Finding the pressure that gives TaPtS4 (P2/m) the wanted density

For TaPtS4 (P2/m), we search for the pressure that gives a density of 7.46 g/cm³, with a tolerance of 0.02 g/cm³. The calculations use PBE+D3(BJ) in GPAW. You can pick from 0, 0.5, 1 and 2 GPa, and no other settings are possible for the runs.

The first run, at 0 GPa, gives 7.31 g/cm³. The result so far is too low. Since pressure raises the density, the next run uses 0.5 GPa, which gives 7.41 g/cm³. We moved in the right direction but are not there yet. The next run, further on at 1 GPa, gives 7.49 g/cm³. Between 0.5 GPa and 1 GPa there is no further setting to try, and neither of them lands within the tolerance of the target. Of the two, 1 GPa comes closest with 7.49 g/cm³. If we draw a straight line between the results, 7.46 g/cm³ is reached at about 0.81 GPa.